This section follows a search among 14 crystals that contain tantalum for a longitudinal speed of sound of 6.837 km/s, within 0.100 km/s, in which the candidates are calculated one at a time with MACE-MPA-0 in MACE. The mean atomic mass is already known for every candidate and is listed in the table below.

| candidate | structure | mean atomic mass (u) |
|---|---|---|
| TaCu5 | R-3c | 83 |
| Ta2W2C3N | Fmm2 | 97 |
| TiTaNbCo9 | P4mm | 71 |
| ScTaO4 | Cmmm | 48 |
| TaRuS4 | P2_1/c | 68 |
| Ta2Nb2AsP3 | Cm | 89 |
| Ba2TaBiO6 | C2/m | 76 |
| TaNb3N4 | Pmm2 | 64 |
| TaPt2Mo | Pmm2 | 167 |
| Sr2ZrTaO6 | P4/mmm | 54 |
| TaNbMo | P3m1 | 123 |
| TaNb5N6 | P-62m | 61 |
| TaAlFe2 | Heusler | 80 |
| HfTa2C3 | I4/mmm | 96 |

Earlier results for crystals that contain tantalum show that those with a higher mean atomic mass mostly have a lower longitudinal speed of sound. This guides the choice among the candidates.

The first candidate is Ba2TaBiO6, whose longitudinal speed of sound comes out as 4.863 km/s. Since the result falls short of the target, we turn to a lower mean atomic mass and take Sr2ZrTaO6, with 54 u, which gives 6.421 km/s. A straight line through the last two results puts the target at a mean atomic mass of about 48 u. Of the candidates left, ScTaO4 comes nearest, with 48 u, and it gives 6.824 km/s. The value lies within the tolerance, so this is the crystal the search was meant to find.